At which strain along [001] under uniaxial stress does TaWMo2S8 (Pmm2) have a uniaxial stress of 1.4 GPa, within 0.3 GPa? The calculations below, done with GFN1-xTB in tblite 0.8.0, answer this. Runs are possible only at -1.6, -0.8, +0.8 and +1.6 %.

At +1.6 %, the first run gives 2.5 GPa.

The value so far is too high. Since more stretching needs more tensile stress, the next run was −0.8 %, which gave −1.3 GPa.

The linear estimate from the last two runs is about +0.91 %. The closest setting available is +0.8 %, giving 1.3 GPa.

This lies within the tolerance of the target, which ends the search.

Below is each run mentioned so far, in the sequence in which it was carried out.

```
strain (%)  uniaxial stress (GPa)
1.6                           2.5
−0.8                         −1.3
0.8                           1.3
```